Which of 9 crystals of three elements has a mean nearest-neighbour distance of 2.613 Å, within 0.030 Å? The mean nearest-neighbour distance is calculated for one candidate at a time with PET-OMat-S in UPET. The mean atomic mass of each candidate is already known and listed below.

```
candidate         mean atomic mass (u)
ReW2O9 (Cmmm)                     58.2
V2Cu3Ir3 (P-4m2)                 108.6
Cd3Se2S (I4/mmm)                  87.9
TiIn3O6 (R3)                      48.8
CuAgBr2 (P3m1)                    82.8
TaRu2W (Pmmm)                    141.7
Eu3BiP (P-6m2)                   139.2
Mg2TeS (R3m)                      52.1
HfAlNi (P-62m)                    88.1
```

Among crystals of three elements, those with a higher mean atomic mass mostly have a larger mean nearest-neighbour distance. The search uses this as a guide.

TaRu2W is calculated first. It gives 2.746 Å.

Too high. Eu3BiP is chosen next for its lower mean atomic mass of 139.2 u. The result is 2.984 Å.

The result for Eu3BiP moved away from the target, against the rule of thumb. The mean atomic mass is not all that counts. As the result is too high, the search moves to a lower mean atomic mass and takes HfAlNi (88.1 u), which comes out at 2.564 Å.

Below the target. The search turns to V2Cu3Ir3, whose mean atomic mass is 108.6 u, a higher value. Its result is 2.619 Å.

That is close enough to 2.613 Å. This crystal is the one looked for.